At which biaxial strain in the (10-10) plane does the density of InSe (R3m) reach 5.48 g/cm³, within 0.02 g/cm³? I answered this with MACE-MPA-0+D3(BJ) calculations in MACE. I have -2.4, -1.2, 0, +1.2 and +2.4 % to choose from when setting up runs, and nothing in between.

I began with −2.4 % and got 5.52 g/cm³. The result so far is too high. Since stretching a crystal usually lowers its density, I moved to 0 %, which gives 5.33 g/cm³. The target lies between the results at −2.4 % and 0 %, so I tried −1.2 %, in between. It gives 5.42 g/cm³. The two neighbouring settings −2.4 % and −1.2 % enclose the target of 5.48 g/cm³, but both results miss it by more than the tolerance. The best I have is −2.4 %, which gives 5.52 g/cm³. By linear interpolation, the target would sit at about −1.9 %.